The aim is to find the pressure at which AlB3N4 (Imm2) has a volume per atom of 9.8 Å³ to within 0.1 Å³, using PBE+D3(BJ) in VASP 6.6.1. Calculations can only be run at the following settings: 0, 1.5, 3 and 4.5 GPa.

Starting at 4.5 GPa, we obtain 9.0 Å³. Pressure lowers the volume per atom, as is well established. With the value too low, the search moves to 3 GPa and obtains 9.2 Å³. The change was in the right direction but too small, so the next run is at 1.5 GPa, giving 9.5 Å³. A straight line through the last two runs reaches the target at about 0.0 GPa. The nearest available setting is 0 GPa, which gives 9.8 Å³. That falls within the tolerance, which ends the search after four runs.